Finding the strain along [100] under uniaxial stress that gives LaAlAu3Si (P2/m) a chosen volume per atom

At which strain along [100] under uniaxial stress does the volume per atom of LaAlAu3Si (P2/m) reach 19.95 Å³, within 0.01 Å³? Calculations with PBE in GPAW 26.7.0 answer this. For this question the available settings are -4.5, -3, -1.5 and 0 %. No other values can be computed.

The result of the first run, at 0 %, is 20.06 Å³. Here the value is too high, and stretching a crystal usually gives it more volume. This points to -3 % as the next setting, which yields 19.86 Å³.

The last two results, joined by a straight line, reach the target at about -1.6 %. A run at -1.5 %, the nearest setting, gives 19.95 Å³. This is close enough to the target to fall within the tolerance, and the search finishes with three runs.